The aim is to find the biaxial strain in the (0001) plane at which the density of states near the Fermi level of Y2C (R-3m) reaches 0.89 states/eV per atom, within 0.01 states/eV per atom. Calculations with PBEsol in VASP are used to answer this. Runs can be performed at -3, -2, -1 and 0 %, and at no settings in between.

We start at 0 %, where the calculation yields 0.92 states/eV per atom.

The opening run sat at one end of the available settings, and the value it produced was too high. The remaining candidates all lie on one side, so -1 % comes next. Its result is 0.89 states/eV per atom. The result lies within the tolerance, and the search is complete after two runs.